The aim is to find which of 16 films that contain molybdenum has a density of states near the Fermi level of 0.670 states/eV per atom, within 0.030 states/eV per atom. The density of states near the Fermi level is calculated for one candidate at a time with PBE in CP2K.

Earlier calculations provide the mean nearest-neighbour distance of all candidates. They are collected in the table below.

\begin{tabular}{lrrr}
\hline
candidate & crystal structure & film & mean nearest-neighbour distance (Å) \\
\hline
Ni2Mo(001) & Immm & 3.8 Å & 2.594 \\
TaNbMo2(110) & Heusler & 9.0 Å & 2.733 \\
Ta3Mo3P2N4(10-10) & – & 8 Å, P at the surface & 2.198 \\
Pt2Mo(001) & Immm & 16.7 Å & 2.738 \\
Mo3PC2(10-10) & – & 8 Å, P at the surface & 2.187 \\
Mo2N(10-11) & R-3m & 9.8 Å & 2.112 \\
Mo3AsC2(10-10) & – & 8 Å, As at the surface & 2.211 \\
PtMo(100) & Pmma & 6.7 Å & 2.715 \\
CoMo2S4(010) & C2/m & 8.0 Å & 2.284 \\
TiMo(010) & Cmmm & 4.7 Å & 2.638 \\
W3Mo2Si10(010) & Fmmm & 7.9 Å & 2.551 \\
Ta2MoN3(11-20) & – & 9 Å, Mo at the surface & 2.151 \\
MoSiO4(100) & Cmmm & 12.7 Å & 1.831 \\
TaNb2Mo(010) & – & 9 Å, Ta at the surface & 2.778 \\
WMo2(010) & Fmmm & 4.5 Å & 2.578 \\
NbMo5(010) & Cmmm & 8.9 Å & 2.694 \\
\hline
\end{tabular}

For films that contain molybdenum, earlier results link a larger mean nearest-neighbour distance with a higher density of states near the Fermi level in most cases. Candidates are picked on that basis.

1. The search starts with Ta2MoN3(11-20), which gives 0.545 states/eV per atom.
2. The result is too low, so the next candidate has a larger mean nearest-neighbour distance: Mo3AsC2(10-10), at 2.211 Å. It gives 0.743 states/eV per atom.
3. Fitting a straight line to the last two points gives a target mean nearest-neighbour distance near 2.189 Å. Mo3PC2(10-10), with 2.187 Å, is the nearest candidate left and gives 0.664 states/eV per atom.

The value falls inside the tolerance. This is the crystal the search was for.